# Screening crystals that contain sulfur for a target effective hole mass

Which of 13 crystals that contain sulfur has an effective hole mass of 0.38 mₑ, within 0.04 mₑ? Calculations in the unnamed plane-wave code with r2SCAN+rVV10 answer this, one candidate after another. The geometries come from an earlier relaxation with PBEsol, a separate method.

Earlier calculations give the band gap of each candidate. The table lists them.

```
candidate	structure	band gap (eV)
Mg2ZnHgS4	Cm	1.60
MgCdSeS	Pmm2	2.18
BaSrZn2S2O2	Amm2	2.71
Mg4Cd4Te3SeS4	Imm2	1.44
Mg2Cd2TeSeS2	Cmm2	1.74
Mg4Cd4TeSe3S4	Imm2	1.74
Pb8Te4Se3S	R-3m	0.67
Ba2CrHgS4	P4/mmm	0.70
CdPbS2	Cm	1.50
Pb8Te4SeS3	R-3m	0.72
Pb7Te2S5	C2/m	0.49
ZnHgPb2S4	Cm	0.90
MnZn2S3	I-4m2	2.65
```

For crystals that contain sulfur, earlier results link band gap and effective hole mass. When the band gap is larger, the effective hole mass is mostly larger as well. This guides the search.

The first candidate is Pb8Te4Se3S. Its effective hole mass comes out at 0.11 mₑ. The result is too low. The search moves to a larger band gap. The next candidate is Mg4Cd4Te3SeS4, at 1.44 eV. It yields 0.41 mₑ. The result lies within the tolerance. So this is the crystal sought.